Question: for which biaxial strain in the (100) plane is the minimum direct gap of MgWS4 (P2/c) equal to 1.27 eV, within 0.01 eV? I settle it with calculations at the PBE0 level in VASP 6.6.1. All structures were first relaxed with r2SCAN, and I used them as they were. I can only carry out calculations at -4.5, -3, -1.5 and 0 % and at no other setting.

My first calculation is at -4.5 %, and the result is 1.39 eV. Starting from the extreme setting gave a value that is too high, so I move inward to -3 %. The result is 1.34 eV. From the last two points, a straight line gives roughly -0.9 %. The closest setting I can use is -1.5 %, and it gives 1.27 eV. This is within the tolerance, so the search ends here after three runs.

The following table gathers the runs in sequence, from the first to the last.

| strain (%) | minimum direct gap (eV) |
|---|---|
| -4.5 | 1.39 |
| -3 | 1.34 |
| -1.5 | 1.27 |